The target is an in-plane stress of −0.276 GPa for NaNO2 (Imm2), with a tolerance of 0.060 GPa, and the setting to be varied is the biaxial strain in the (010) plane. The calculations are done with r2SCAN in VASP. Runs can be carried out only at -1, -0.5, +0.5 and +1 %, so the answer has to be found among these settings.

Starting at −1 %, the calculation returns −0.601 GPa. More stretching needs more tensile stress, as is known from physics. With the current value too low, this fixes the side on which the next setting lies, and +0.5 % was therefore run. Its result was 0.265 GPa. A linear estimate from the last two points puts the target at roughly −0.44 %. The next run is therefore made at −0.5 %, the nearest available setting, and gives −0.277 GPa. This result lies close enough to the target, so no further runs are needed.